# Tuning the density of YNb6Sn6 (P6/mmm) by share of Nb replaced by V

Target: a density of 7.658 g/cm³ for YNb6Sn6 (P6/mmm), within 0.030 g/cm³. I vary the share of Nb replaced by V and calculate with r2SCAN, using GPAW 26.7.0. My choice is limited to 0, 16.7, 66.7, 83.3 and 100 %.

The first run, at 66.7 %, gives 7.796 g/cm³. The value is too high, and one run gives no direction. Second run at 83.3 %: 7.720 g/cm³. Drawing a straight line through the last two results, I expect the target at about 97 %. At 100 %, the nearest setting, the result is 7.641 g/cm³. This is close enough to 7.658 g/cm³. The search ends after three runs.